**Screening of crystals of four elements for a target density**

The question addressed is which of 8 crystals of four elements has a density of 5.92 g/cm³, within 0.20 g/cm³. The density is calculated one candidate at a time with PBEsol in Quantum ESPRESSO. Each candidate is listed below with its mean atomic mass, which was known beforehand.

| candidate | mean atomic mass (u) |
|---|---|
| ScAlCu2O4 (P2/m) | 32.9 |
| Sr2TiMnO6 (Fm-3m) | 37.4 |
| Sn2Pb2SeS3 (Cm) | 103.4 |
| TiTa2NbC4 (Cmmm) | 68.8 |
| BaSrZr2O6 (Cmmm) | 50.3 |
| NbGaPb2O6 (Amm2) | 67.3 |
| Sc2TlAs2P (P-6m2) | 79.2 |
| AlSbPN (P3m1) | 48.4 |

Among crystals of four elements, a higher mean atomic mass has mostly been found together with a higher density in earlier results. The choice of the next candidate is guided by this. A first calculation was made for Sr2TiMnO6, giving 5.53 g/cm³. Since the result was too low, AlSbPN was chosen next for its higher mean atomic mass of 48.4 u. A value of 4.25 g/cm³ was obtained. Contrary to the rule of thumb, AlSbPN gave a value further from the target, which shows that the mean atomic mass does not decide the matter alone. The search was then continued. To bring the result up, a candidate with a higher mean atomic mass is needed. The next calculation is for NbGaPb2O6, with a mean atomic mass of 67.3 u, and gives 8.83 g/cm³. From a straight line through the last two points, the target is expected at a mean atomic mass of about 55.3 u. The run was made for BaSrZr2O6, whose mean atomic mass of 50.3 u is closest, giving 5.88 g/cm³. The target of 5.92 g/cm³ is met by this crystal, so the search is ended here.